At which biaxial strain in the (001) plane does the maximum atomic spin moment of MnCo7 (P4/mmm) reach 1.862 μB, within 0.008 μB? This is determined by calculations with PBE in FLEUR MaX-R8.1. The geometries were taken from an earlier relaxation with PBEsol. No settings other than -2.4, -1.2, 0, +1.2 and +2.4 % were considered in the calculations.

A first run is made at 0 %. It gives 1.733 μB. This is too low, and the direction cannot be told from one run, so a second run is made at +1.2 %, giving 1.743 μB. Since the target was approached but not reached, the setting is moved further, to +2.4 %. This gives 1.862 μB. This value lies within the tolerance, so the search was concluded after three runs.